A prescribed mean nearest-neighbour distance for AlGaPN (P3m1) and the biaxial strain in the (0001) plane required to reach it

Calculations with r2SCAN, performed with VASP 6.6.1, are used to establish at which biaxial strain in the (0001) plane the mean nearest-neighbour distance of AlGaPN (P3m1) comes to 2.055 Å within 0.001 Å. The settings open to calculation are restricted to -2, -1, 0, +1 and +2 %.

The starting point is 0 %, for which 2.062 Å is found. The value obtained so far is too high. Since stretching a crystal usually moves its atoms apart, the next run is made at -1 %, which gives 2.055 Å. The tolerance is thereby met, and no further runs are needed.